The share of Ga replaced by In at which the lattice parameter a of Ga3AlN4 (Pmc2_1) equals 3.3955 Å, to within 0.0100 Å, is found by calculations in MACE with MACE-MPA-0. The calculations are restricted to the settings 0, 50, 83.3 and 100 %.

At 0 %, the first run yields 3.1835 Å.

The first run lies at a limit of the range, and its result is too low. Only one direction is left. The run at 83.3 % gives 3.3917 Å.

The deviation from the target 3.3955 Å is within the tolerance. The search ends here.